Sought is a crystal among 8 point defects in crystals that contain cadmium whose change in volume per atom is 1.392 % (within 0.200 %). Candidates are calculated one after the other with HSE06, using the unnamed code. For reference, distance to the site's neighbours is listed below for all candidates, taken from calculations made earlier.

| candidate | crystal structure | defect | mean distance to neighbours (Å) |
|---|---|---|---|
| Mg2CdSe3 | Cc | 16.7% As | 2.6454 |
| Ga4CdBi4S | Cm | Zn-doped, cell of 30 atoms | 2.7033 |
| CdCu2SiS4 | Pmn2_1 | Ag-doped, cell of 32 atoms | 2.5494 |
| GaCd2AgTe4 | I-42m | Sn-doped, cell of 32 atoms | 2.9062 |
| Cd2SnO4 | Pbam | Ge-doped, cell of 28 atoms | 1.9454 |
| CdO | rock salt | 3.7% As | 2.5623 |
| In4CdP4S | R3m | Al-doped, cell of 40 atoms | 2.4127 |
| ZnCd5Se2S4 | Cm | Br-doped, cell of 24 atoms | 2.8576 |

Earlier results for point defects in crystals that contain cadmium show that those with a larger distance to the site's neighbours mostly have a larger change in volume per atom. This was used to guide the choice of candidates.

Ag-doped CdCu2SiS4 is calculated first, and its change in volume per atom comes out as −0.462 %.

The result is below the target. Br-doped ZnCd5Se2S4, whose distance to the site's neighbours is larger (2.8576 Å), is calculated next, and 3.663 % is obtained.

The linear estimate from the last two results is a distance to the site's neighbours of about 2.6879 Å. The remaining candidate nearest to that is Zn-doped Ga4CdBi4S, at 2.7033 Å, and it gave −0.301 %.

Search outcome: no match. According to the guiding rule and the values computed so far, the wanted crystal should have a distance to the site's neighbours in the range 2.7033 Å to 2.8576 Å. No candidate left untested falls within this range. The closest value, −0.301 %, was given by Zn-doped Ga4CdBi4S.